### Choice of thickness of a film with (10-11) faces for a target mean nearest-neighbour distance in Ag (P6_3/mmc)

For Ag (P6_3/mmc) I look for the thickness of a film with (10-11) faces that brings the mean nearest-neighbour distance to 2.832 Å within 0.001 Å. The runs are r2SCAN calculations done in the unnamed plane-wave code. I can only run calculations at the following settings: 4.2, 6.6, 9 and 11.4 Å.

A first calculation at 6.6 Å yields 2.845 Å. This lies too high, but from one point I cannot tell which way the setting should move. A second run at 4.2 Å gives 2.831 Å. The result falls inside the tolerance, and I stop the search at this point.